We look for the biaxial strain in the (110) plane that gives Ti (fcc) a Fermi velocity of 3.330 ×10⁵ m/s, within 0.010 ×10⁵ m/s. Each run is an LDA calculation in Elk. The crystal structures were relaxed beforehand with another method, PBE. Only the settings -3, -1.5, 0, +1.5 and +3 % can be used for the runs.

The first run is at +3 %. It gives 3.234 ×10⁵ m/s. The first setting was at the edge of the range. Its result is too low. The remaining settings all lie on one side of it. Next comes 0 %, which gives 3.416 ×10⁵ m/s.

We draw a straight line through the last two results. It meets the target at about +1.4 %. We run at +1.5 %, the closest setting we have, and get 3.336 ×10⁵ m/s. The result is within the tolerance. The search is done.

The next table shows every run described above, in order.

```
strain (%),mean Fermi velocity (×10⁵ m/s)
3,3.234
0,3.416
1.5,3.336
```